Which of 10 crystals that contain nickel has a maximum atomic spin moment of 1.860 μB, to within 0.070 μB? The maximum atomic spin moment is calculated for one candidate after another with revPBE in SIESTA 5.4.2. These results rest on structures relaxed earlier with PBEsol.

Listed here is density of states near the Fermi level for the candidates, as found in earlier calculations.

| candidate | structure | DOS within 0.2 eV of the Fermi level (states/eV per atom) |
|---|---|---|
| CoNiPd | P3m1 | 1.2 |
| Mn2Fe5Ni | Amm2 | 1.5 |
| Ni6Pd | Immm | 1.6 |
| Fe3Co4Ni | Amm2 | 0.9 |
| FeNi6Pt | P4/mmm | 1.2 |
| Ni3Cu | I4/mmm | 1.2 |
| Fe4CoNi3 | P4mm | 1.0 |
| FeCoNi | I4mm | 1.1 |
| NiPt | P4/mmm | 1.4 |
| VNi2Sn | Heusler | 1.3 |

Guiding the choice is a rule from earlier results for crystals that contain nickel: as density of states near the Fermi level rises, maximum atomic spin moment mostly falls. The search begins with Fe3Co4Ni, which gives 2.543 μB. Since the result is above the target, Fe4CoNi3 is chosen next for its higher density of states near the Fermi level of 1.0 states/eV per atom. Its result is 2.549 μB. That is further from the target than before, so the density of states near the Fermi level of Fe4CoNi3 did not predict it well. The search continues. Since the result is too high, CoNiPd is chosen next for its higher density of states near the Fermi level of 1.2 states/eV per atom, and it gives 1.816 μB. That matches 1.860 μB closely enough, so the search stops after three runs.